At which strain along [100] under uniaxial stress does the uniaxial stress of B3AsP2 (I-4m2) reach −3.73 GPa, within 0.40 GPa? We answer this with PBEsol calculations in VASP 6.6.1. Runs can be performed at -1, -0.5, +0.5 and +1 %, but not at any intermediate setting.

At +1 %, the first result is 3.46 GPa.

The result so far is too high. Since more stretching needs more tensile stress, we move to +0.5 %, which gives 1.75 GPa.

Drawing a straight line through the latest two points puts the target near −1.10 %. At −1 %, the closest setting, the result is −3.66 GPa.

This lies within the tolerance, which completes the search.